For SiO2 (P3_121), we want the pressure that gives a density of 3.1 g/cm³ within 0.1 g/cm³. Calculations with PBEsol in VASP settle this. The set of possible settings is limited to 0, 3, 6 and 9 GPa.

The first run, at 0 GPa, gives 2.6 g/cm³.

The value so far is too low. Since pressure raises the density, the next run uses 3 GPa, which gives 2.8 g/cm³.

The step helped but did not go far enough. At 6 GPa, further along, the result is 2.9 g/cm³.

That moved toward the target but not far enough. The next run, at 9 GPa, gives 3.1 g/cm³.

That is within the tolerance, which ends the search after four runs.

The runs described above are listed here in the sequence in which they were done.

```
pressure (GPa)  density (g/cm³)
0                           2.6
3                           2.8
6                           2.9
9                           3.1
```